**The biaxial strain in its plane at which Zr4Se7S (single layer) reaches a target band gap**

The aim is to find the biaxial strain in its plane that gives Zr4Se7S (single layer) a band gap of 1.182 eV, to within 0.030 eV. We run calculations with HSE06@PBE in GPAW 26.7.0 to find it. The structures used here come from an earlier relaxation with PBE. The runs are limited to -1.5, 0, +1.5 and +3 %.

The first result, at 0 %, is 1.407 eV. That is too high. To find out which way to go, we make a second run at +3 %. The result is 1.782 eV. A straight line through the last two runs reaches the target at about −1.8 %. The nearest setting we can use is −1.5 %. It gives 1.191 eV. This result is within the tolerance. The search took three runs in total.

The table below lists all runs in the order they were made.

```
strain (%),band gap (eV)
0,1.407
3,1.782
-1.5,1.191
```